Which biaxial strain in the (10-10) plane brings the density of SiGe (P-6m2) to 3.90 g/cm³, within 0.01 g/cm³, was established by successive WC calculations with GPAW. Calculations are available only at -3.6, -2.4, -1.2 and 0 %, so the search is confined to these settings.

The value obtained at -1.2 %, the starting point, is 3.98 g/cm³. Because stretching a crystal usually lowers its density, a result that is too high points to the side of the range where 0 % lies, and the run at that setting gave 3.90 g/cm³. That result falls within the tolerance, which brought the search to an end.